# A wanted strain normal to the plane for Al3SbAs2 (I-4m2): finding the right biaxial strain in the (001) plane

Here it is shown how the biaxial strain in the (001) plane can be found at which the strain normal to the plane of Al3SbAs2 (I-4m2) equals −1.0 % to within 0.2 %. Each run is a calculation with PBE in the unnamed plane-wave code. The choice of settings is limited, since a run can be set up only at -2, -1, +1 and +2 %.

The first run is made at −1 %, and a value of 0.9 % is obtained.

So far the result is too high. It is known that a crystal that is stretched in a plane usually gets thinner across it. Accordingly, +2 % is tried next, and −2.0 % is obtained.

From the last two runs, a straight line gives about +1.0 % for the target. The closest available setting, +1 %, is chosen, and −1.0 % is found.

This is within the tolerance, so the search is complete.